Locating a chosen mean nearest-neighbour distance among crystals that contain sodium

Among 10 crystals that contain sodium, we look for one whose mean nearest-neighbour distance comes to 2.15 Å, allowing 0.04 Å. The mean nearest-neighbour distance is obtained with PBE in VASP, candidate by candidate.

Already available for all candidates is the mean atomic mass, listed in the following table.

```
candidate,mean atomic mass (u)
NaCrSe2 (C2/m),58.2
Na2Pb2I3Cl3 (P-4m2),94.7
Na3Bi (P6_3/mmc),69.5
Na2LaLuS4 (C2/m),61.0
Cs2NaLaCl6 (Fm-3m),64.0
Na4AsBr (I4/mmm),41.1
NaCaLaI6 (P312),107.0
K3NaAu8 (P3m1),143.0
NaTiSi2O6 (C2/c),22.3
Na8SeS3 (Pm-3m),29.9
```

Earlier results for crystals that contain sodium show that those with a higher mean atomic mass mostly have a larger mean nearest-neighbour distance. This trend guides the choice of candidates.

For Na4AsBr, the first candidate, the calculation gives 3.06 Å. The result lies above the target. The next candidate therefore has a lower mean atomic mass, namely NaTiSi2O6 at 22.3 u, and gives 1.75 Å. Fitting a straight line to the last two results gives about 28.0 u as the mean atomic mass for the target. With 29.9 u, Na8SeS3 is the nearest candidate left, and it comes out at 2.87 Å. In this case the search yields no crystal that meets the requirement. According to the calculations and the rule that directed the choice of candidates, the mean atomic mass sought lies between 22.3 u and 29.9 u. None of the untried crystals has a value there. The closest of the results, 1.75 Å, was obtained for NaTiSi2O6 in the course of three runs.